We want to find the biaxial strain in the (10-10) plane at which NbP (WC type) has a density of 6.532 g/cm³, give or take 0.008 g/cm³. To find it, we run r2SCAN calculations in GPAW 26.7.0. The available settings are limited to -2.25, -1.5, -0.75 and 0 %.

The first calculation is done at 0 %. It comes out at 6.422 g/cm³. Our current value is too low, and stretching a crystal usually lowers its density. The search therefore moves to −1.5 %, which gives 6.526 g/cm³. This is close enough to the target, and no further runs are needed.